### Finding the pressure that gives LaC2 (I4/mmm) the wanted elastic constant C11

The aim is to find the pressure at which LaC2 (I4/mmm) has an elastic constant C11 of 196 GPa, to within 3 GPa. Each run uses PET-OMAD-S in UPET 0.3.1. Runs can be performed at 0, 2.5, 5, 7.5 and 10 GPa and at no other settings.

A first calculation at 0 GPa yields 158 GPa.
A value too low at the extreme setting leaves settings on one side only. Of these, 5 GPa comes next. Its result is 182 GPa.
A straight line through the last two runs reaches the target at about 7.9 GPa. The nearest available setting is 7.5 GPa, which gives 196 GPa.
With the target at 196 GPa, the result falls within the tolerance. The search therefore stops.

For reference, the runs are tabulated below in the sequence in which they were carried out.

| pressure (GPa) | C11 (GPa) |
|---|---|
| 0 | 158 |
| 5 | 182 |
| 7.5 | 196 |